The task: among 9 point defects in crystals that contain nitrogen, find one with a change in volume per atom of 14.593 %, within 0.300 %. Each candidate takes a PET-MAD-S 1.6 calculation in UPET, run one after another. Each candidate's distance to the site's neighbours is known from earlier calculations and is shown below.

| candidate | crystal structure | defect | mean distance to neighbours (Å) |
|---|---|---|---|
| InN | zinc blende | 25% S | 2.522 |
| NbMoN2 | P3m1 | Ta-doped, cell of 32 atoms | 2.260 |
| W4MoN5 | P-6m2 | O-doped, cell of 40 atoms | 2.266 |
| NbMo3C2N2 | P3m1 | S-doped, +1.2% biaxial strain in the (0001) plane, cell of 32 atoms | 2.370 |
| YSc2Al2N5 | R3m | C-doped, cell of 40 atoms | 2.166 |
| HfMoN2 | P-6m2 | Na-doped, cell of 36 atoms | 2.361 |
| ScN | I4/mmm | 25% Sr, +1.6% biaxial strain in the (001) plane | 2.371 |
| Sr6GaN5 | P6_3/mcm | Y-doped, cell of 24 atoms | 2.296 |
| Zr2HfTiN4 | P4/mmm | 12.5% W | 2.220 |

For point defects in crystals that contain nitrogen, earlier results suggest that the change in volume per atom is mostly larger when the distance to the site's neighbours is larger. We let this guide the search. We start with S-doped NbMo3C2N2. Its change in volume per atom comes out as 1.260 %. This lies below the target. A crystal with a larger distance to the site's neighbours comes next, namely InN with 25% S (2.522 Å), and the result is 14.457 %. This crystal meets the target within the tolerance, and the search ends after two runs.